Among 9 crystals that contain zinc, we seek one with a band gap of 1.191 eV to within 0.100 eV, calculating the band gap with r2SCAN-L in VASP 6.6.1 for one candidate at a time. Prior to these calculations, all structures were relaxed using r2SCAN+rVV10.

Known values of the mean atomic mass for all candidates are summarised as follows.

| candidate | structure | mean atomic mass (u) |
|---|---|---|
| ZnH6C2 | P2_1/c | 10.61 |
| Mg2ZnGe3O6 | Pm | 35.66 |
| ZnGe4PbN2 | P-6m2 | 73.89 |
| ZnGe2H6 | P2_1/c | 24.08 |
| Mg2ZnSn3O6 | Pm | 47.18 |
| ZnPb2H6 | P2_1/c | 53.98 |
| ZnSn4PbN2 | P-6m2 | 96.93 |
| Ti4ZnPbN2 | P-6m2 | 61.51 |
| ZnSi4PbN2 | P-6m2 | 51.62 |

Earlier results for crystals that contain zinc indicate that those with a higher mean atomic mass mostly have a smaller band gap, and this trend guides the choice of candidates.

For the first candidate, Ti4ZnPbN2, the calculated band gap is 0.000 eV. With the value too low, a lower mean atomic mass is sought, and Mg2ZnGe3O6 (35.66 u) is selected. It returns 1.296 eV. From a linear estimate through the last two points, the target should lie at a mean atomic mass of approximately 37.75 u. We therefore calculate Mg2ZnSn3O6 (47.18 u), the nearest remaining candidate, obtaining 1.266 eV. This crystal thus satisfies the target, and the search ends after three runs in total.